### Searching among crystals that contain arsenic for a crystal with a chosen basal-plane phonon-limited resistivity at 300 K

Calculations at the r2SCAN level in the unnamed code are used here to find, one by one, which of 11 crystals that contain arsenic has a basal-plane phonon-limited resistivity at 300 K of 40.12 μΩ cm, within 3.00 μΩ cm. Earlier calculations already provide Fermi velocity for all candidates, summarised in this table.

```json
[
  {"candidate": "Mo2SbAs (P-6m2)", "mean Fermi velocity (×10⁵ m/s)": 5.120},
  {"candidate": "Mo2BAs (P-6m2)", "mean Fermi velocity (×10⁵ m/s)": 4.380},
  {"candidate": "ZrHfAsC (P3m1)", "mean Fermi velocity (×10⁵ m/s)": 3.274},
  {"candidate": "VAs (NiAs type)", "mean Fermi velocity (×10⁵ m/s)": 2.055},
  {"candidate": "TaAs2 (I4/mmm)", "mean Fermi velocity (×10⁵ m/s)": 9.304},
  {"candidate": "Sc2AsO (R-3m)", "mean Fermi velocity (×10⁵ m/s)": 4.553},
  {"candidate": "SnAs (I4mm)", "mean Fermi velocity (×10⁵ m/s)": 14.003},
  {"candidate": "Sc2AsS (R-3m)", "mean Fermi velocity (×10⁵ m/s)": 6.306},
  {"candidate": "TaMoAsC (P3m1)", "mean Fermi velocity (×10⁵ m/s)": 3.018},
  {"candidate": "Sc2AsSe (R-3m)", "mean Fermi velocity (×10⁵ m/s)": 5.638},
  {"candidate": "Mo2AsP (P-6m2)", "mean Fermi velocity (×10⁵ m/s)": 5.866}
]
```

Guiding the choice is a rule from earlier results for crystals that contain arsenic: as Fermi velocity rises, basal-plane phonon-limited resistivity at 300 K mostly falls.

Starting with Sc2AsO, the calculation gives 103.84 μΩ cm. Too high. Next is TaAs2, whose Fermi velocity of 9.304 ×10⁵ m/s is higher, with a result of 16.93 μΩ cm. The value lies below the target. A candidate with a lower Fermi velocity is needed. Sc2AsS, at 6.306 ×10⁵ m/s, gives 19.17 μΩ cm. Since the result is too low, Mo2SbAs is chosen next for its lower Fermi velocity of 5.120 ×10⁵ m/s, and it gives 22.93 μΩ cm. After four runs, the search has not found the wanted crystal. The results so far, together with the rule that guided the search, place its Fermi velocity between 4.553 ×10⁵ m/s and 5.120 ×10⁵ m/s, yet none of the untried candidates falls in that range. The closest result came from Mo2SbAs, with 22.93 μΩ cm.